# Screening crystals of four elements by longitudinal speed of sound

Which of 9 crystals of four elements reaches a longitudinal speed of sound of 4.0 km/s, within 0.1 km/s, is settled by calculation. With PET-OMAD-S in UPET, the candidates are treated one at a time. The table below lists the mean nearest-neighbour distance of each candidate, as known from earlier calculations.

<table>
<tr><th>candidate</th><th>mean nearest-neighbour distance (Å)</th></tr>
<tr><td>In3CuSb2Te2 (P-4m2)</td><td>2.72</td></tr>
<tr><td>Al2GaSbAs2 (I-4m2)</td><td>2.51</td></tr>
<tr><td>YTaGa3Ag3 (P-4m2)</td><td>2.84</td></tr>
<tr><td>Ba2TaGaO6 (P4/mmm)</td><td>2.14</td></tr>
<tr><td>LiYZnP2 (Pmmm)</td><td>2.55</td></tr>
<tr><td>HfTi2SiC4 (P3m1)</td><td>1.98</td></tr>
<tr><td>SrCaCu4Si4 (Cmmm)</td><td>2.53</td></tr>
<tr><td>ZrTa2MoC2 (P3m1)</td><td>2.17</td></tr>
<tr><td>ZnCd4Se4S (Cm)</td><td>2.52</td></tr>
</table>

For crystals of four elements, previous results indicate that the mean nearest-neighbour distance and the longitudinal speed of sound tend to move in opposite directions, those with a larger mean nearest-neighbour distance mostly having a lower longitudinal speed of sound. We use this to pick candidates. For HfTi2SiC4, the first candidate, the calculation gives a longitudinal speed of sound of 6.2 km/s. Since the value is too high, the next candidate is LiYZnP2, with a larger mean nearest-neighbour distance of 2.55 Å. Its result is 5.5 km/s. This is too high, so the next candidate should have a larger mean nearest-neighbour distance: YTaGa3Ag3, with a mean nearest-neighbour distance of 2.84 Å. It gives 4.0 km/s. With this, the crystal that matches the target of 4.0 km/s has been found.